**Searching among crystals that contain platinum for a wanted maximum atomic spin moment**

The task is to find, among 16 crystals that contain platinum, one whose maximum atomic spin moment is 2.989 μB, within 0.090 μB. Candidates are calculated one after another with LDA (VWN) in FLEUR MaX-R8.1. Before these calculations, the structures were relaxed with PBE. For each candidate, the density of states near the Fermi level from earlier calculations is listed here.

```
candidate   structure  DOS within 0.2 eV of the Fermi level (states/eV per atom)
FeNi2Pt          P2/m                                                      1.147
NiPt             R-3m                                                      1.639
FeNi6Pt          Pmm2                                                      1.331
CoCu2Pt          Cmmm                                                      1.239
Fe3Co2Pt       P4/mmm                                                      0.791
Fe3Ni2Pt       P4/mmm                                                      0.739
Ni5Pt            P2/m                                                      1.773
Fe5Pt            Cmmm                                                      0.721
Sr2FePtO6      P4/mmm                                                      0.518
Ni2Pt          I4/mmm                                                      1.739
CoAgPdPt         Pmmm                                                      1.550
CoPdPtRu         Pmmm                                                      1.640
Co3NiPt4        Im-3m                                                      1.926
Fe3Pt      Cu3Au type                                                      1.214
FePt3      Cu3Au type                                                      1.226
FeNiPtRe         Pmmm                                                      1.423
```

Among crystals that contain platinum, a higher density of states near the Fermi level has mostly gone with a smaller maximum atomic spin moment in earlier results, and this guides which candidate we try.

1. The first candidate is NiPt, with a maximum atomic spin moment of 0.779 μB.
2. The result is below the target, which points to a crystal with a lower density of states near the Fermi level. For Sr2FePtO6, with a density of states near the Fermi level of 0.518 states/eV per atom, the value obtained is 2.943 μB.

That matches the target within the tolerance. This crystal is the one we were looking for.